Finding the biaxial strain in the (0001) plane at which Zr2Hf3W3C4 (P3m1) reaches a target density

At which biaxial strain in the (0001) plane does the density of Zr2Hf3W3C4 (P3m1) reach 12.09 g/cm³, within 0.03 g/cm³? This question is answered by calculations with PET-MAD-S 1.6 in UPET. Runs are available at 0, +1.2, +2.4 and +3.6 % and at no other settings.

A first calculation is made at 0 %. The result is 12.32 g/cm³. The value obtained so far is too high. Since stretching a crystal usually lowers its density, the next run uses +2.4 %, which gives 11.90 g/cm³.

According to a straight line through the last two points, the target lies at roughly +1.3 %. At +1.2 %, the nearest available setting, the value is 12.11 g/cm³. This result lies within the tolerance of the target, and the search ends here.